This workflow searches for the biaxial strain in its plane that brings the mean nearest-neighbour distance of ZrS2 (single layer) to 2.592 Å (tolerance 0.002 Å). Each run is a PET-OMat-S+D3(BJ) calculation in UPET 0.3.1. Runs are possible at -1.5, 0, +1.5 and +3 % and at no other setting.

At 0 %, the initial run yields 2.577 Å.

At this point the result is too low. It is known that stretching a crystal usually moves its atoms apart, so the search moves to +1.5 %, obtaining 2.592 Å.

With this value inside the tolerance, the workflow finishes.